Which of 13 crystals of space group Pm has a volume per atom of 33.785 Å³, within 0.600 Å³? To answer this, the candidates are calculated one at a time with rev-vdW-DF2 in VASP.

The candidates and their known values of mean atomic mass are shown below.

\begin{tabular}{lr}
\hline
candidate & mean atomic mass (u) \\
\hline
CdSn5O6 & 66.8 \\
CdSnO2 & 65.8 \\
W4As4I3Br & 124.6 \\
InSb3Te6 & 124.6 \\
In2SeS & 85.2 \\
ZrPbSeS2 & 88.3 \\
Ta3WTe7Se & 141.6 \\
Ga3SbTe4Se2 & 99.9 \\
Sn4SeS3 & 81.2 \\
W4Te3Se4S & 122.2 \\
InSbSe & 105.2 \\
Mo4Te3Se3S2 & 89.0 \\
Bi3SbTe6 & 151.4 \\
\hline
\end{tabular}

Among crystals of space group Pm, the mean atomic mass and the volume per atom mostly rise together. So a higher mean atomic mass points to a larger volume per atom. This guides the next choice.

The search starts with Ga3SbTe4Se2. It gives 28.207 Å³. This falls short of the target. The next crystal, W4As4I3Br, has a higher mean atomic mass of 124.6 u. Its result is 22.566 Å³. The result for W4As4I3Br moved away from the target. This goes against the rule of thumb. So the mean atomic mass is not all that counts. The search goes on. As the value lies below the target, the search continued with Bi3SbTe6, which has a higher mean atomic mass of 151.4 u and gives 34.357 Å³. This crystal is the one sought. The search took three runs.